A target band gap among crystals that contain fluorine

So here's the problem: of 15 crystals that contain fluorine, which one has a band gap of 6.0 eV, to within 0.3 eV? We'll compute the band gap one candidate at a time, with PBE in GPAW. Each candidate's formation energy is already known from earlier calculations, and the table shows them.

| candidate | structure | formation energy (eV/atom) |
|---|---|---|
| Cs2GaTlI3F3 | R3m | -1.50 |
| La2AsClF2 | P4mm | -2.80 |
| Cd2PbF6 | I4/mmm | -2.21 |
| InH2F | P4/mmm | -0.61 |
| KAlF4 | I-4m2 | -3.22 |
| Ca3Br4F2 | I4/mmm | -2.59 |
| Cs2Tl2Cl3F3 | R3m | -1.81 |
| Al2GaF9 | P-3m1 | -3.17 |
| Cs3RbF4 | Cmmm | -2.63 |
| Ca3MgF8 | Cmmm | -3.74 |
| Ag2BrF | R-3m | -0.65 |
| Pb2ClOF | Cmme | -1.58 |
| Mg3CdF8 | C2/m | -3.16 |
| TlH2F | P4/mmm | -0.28 |
| Cr2HF | P-4m2 | -0.19 |

We can lean on what is known for crystals that contain fluorine. There, those with a higher formation energy have mostly shown a smaller band gap, and this guides the choice. First we calculate Ca3MgF8. The result is 6.5 eV. The value is above the target, so we move to KAlF4, with its higher formation energy of -3.22 eV/atom. It gives 6.4 eV. A linear estimate from the last two results points to a formation energy of roughly -1.14 eV/atom. So we take Cs2GaTlI3F3, whose formation energy is -1.50 eV/atom, and get 1.2 eV. Fitting a straight line through the last two results gives a formation energy near -3.09 eV/atom. We pick Mg3CdF8, at -3.16 eV/atom, the nearest one left, and get 5.2 eV. If we draw a straight line through the last two points, the target sits at a formation energy near -3.49 eV/atom. The closest remaining candidate is Al2GaF9, at -3.17 eV/atom, which gives 5.8 eV. That meets the target of 6.0 eV within the tolerance, so this crystal is the answer. The search took five runs.